At what biaxial strain in its plane does the film height of AgF (single layer) come to 2.702 Å within 0.020 Å? I determined this with SevenNet-l3i5 calculations in SevenNet. The available runs cover -2, -1, 0, +1 and +2 % and nothing in between.

The run at 0 % comes out at 2.815 Å. That is too high, and one run does not tell me which way to go, so I try -2 % next. It gives 3.043 Å.

A linear estimate gives about +1.0 %. The nearest available setting is +1 %, and there the value is 2.763 Å. From a straight line through the last two runs I expect the target near +1.7 %, so I go to +2 %, the closest available. The result is 2.713 Å. This lies close enough to the target of 2.702 Å, and I stopped after four runs.